**Selecting from crystals that contain antimony by transverse speed of sound**

Among 9 crystals that contain antimony, one with a transverse speed of sound of 2.66 km/s, within 0.04 km/s, is sought. Candidates are calculated one at a time with PET-MAD-S 1.6 in UPET 0.3.1. Each candidate comes with a known mean atomic mass, listed below.

<table>
<tr><th>candidate</th><th>structure</th><th>mean atomic mass (u)</th></tr>
<tr><td>Al2GaSb2As</td><td>Cm</td><td>74</td></tr>
<tr><td>InCd2SbS4Br2</td><td>Cm</td><td>75</td></tr>
<tr><td>AlIn3SbAsP2</td><td>Ima2</td><td>79</td></tr>
<tr><td>GaIn3Sb3P</td><td>Pmm2</td><td>101</td></tr>
<tr><td>Ga6SbPTe4</td><td>C2/m</td><td>90</td></tr>
<tr><td>B8Sb3As2P3</td><td>P3m1</td><td>43</td></tr>
<tr><td>VGaSb4Se10</td><td>Cm</td><td>87</td></tr>
<tr><td>Ga6Sb3AsP2</td><td>P3m1</td><td>77</td></tr>
<tr><td>AlGa2InSb3P</td><td>P1</td><td>85</td></tr>
</table>

Among crystals that contain antimony, a higher mean atomic mass mostly goes with lower values of transverse speed of sound, according to earlier results. The search uses this.

1. Calculated first, AlIn3SbAsP2 gives 2.39 km/s.
2. Too low. Moving to a lower mean atomic mass, the next candidate is InCd2SbS4Br2 (75 u), which yields 1.58 km/s.
3. Against the rule of thumb, InCd2SbS4Br2 moved the result away from the target. The mean atomic mass alone does not decide, and the search continues. Since the result falls short of the target, B8Sb3As2P3 is chosen next for its lower mean atomic mass of 43 u. Its value is 4.68 km/s.
4. The value is too high, so Al2GaSb2As is tried next for its higher mean atomic mass of 74 u. It gives 2.66 km/s.

The search therefore ends here with the crystal sought.